The question was at which biaxial strain in the (0001) plane the minimum direct gap of ScTlS2 (P6_3/mmc) reached 1.451 eV, within 0.010 eV. I answered it with calculations using PBEsol in FLEUR. Only the settings -1, 0, +1 and +2 % were available for runs, so I could not check anything in between.

I started at 0 %, which gave 1.523 eV. This was too high. With only one result I could not tell which way to move, so the second run was at +1 %, giving 1.450 eV. Since that was close enough to 1.451 eV, no further runs were needed. For exactly 1.451 eV, interpolating between the runs gave a setting of about +0.99 %.